# Crystals that contain lanthanum: picking a crystal by its formation energy

The task is to find, among 12 crystals that contain lanthanum, one with a formation energy of −2.7553 eV/atom, to within 0.1000 eV/atom. Each candidate needs its own PBEsol calculation in VASP 6.6.1.

The following table shows, for each candidate, the volume per atom that earlier calculations report.

\begin{tabular}{lrr}
\hline
candidate & structure & volume per atom (Å³) \\
\hline
Sr3LaTa3O12 & R3m & 12.986 \\
LaNbGe2O8 & I-4m2 & 12.635 \\
LaMn2Ni3 & P6/mmm & 14.662 \\
La2CoO4 & Cmce & 12.919 \\
LaAl4 & I4/mmm & 20.765 \\
La3ScC & Pm-3m & 28.024 \\
La2MgSiO6 & P4/mmm & 10.913 \\
LaIr3Pb2 & P6/mmm & 20.831 \\
LaAg2 & P6/mmm & 23.340 \\
KLaZrSnO6 & P-42\_1m & 13.463 \\
La2MgTiO6 & R-3 & 11.954 \\
LaY2Cd3 & P-3m1 & 26.434 \\
\hline
\end{tabular}

Earlier results for crystals that contain lanthanum show that a larger volume per atom mostly goes with a higher formation energy. We use this to choose the next candidate.

La3ScC comes first, with a formation energy of 0.1115 eV/atom.

The value is too high. Next is LaMn2Ni3, whose volume per atom of 14.662 Å³ is smaller, and the result is −0.1024 eV/atom.

That is too high, so the next candidate has a smaller volume per atom: La2MgSiO6, with 10.913 Å³. It gives −3.1814 eV/atom.

Joining the last two results by a straight line, you expect the target at a volume per atom of about 11.432 Å³. You pick La2MgTiO6, at 11.954 Å³, and get −3.3878 eV/atom.

The result for La2MgTiO6 moves away from the target, against the rule of thumb, so the volume per atom is not all that counts. The search continues. Since the value falls short of the target, KLaZrSnO6 comes next, with a larger volume per atom of 13.463 Å³. It gives −2.7622 eV/atom.

That matches the target of −2.7553 eV/atom, and the search ends after five runs.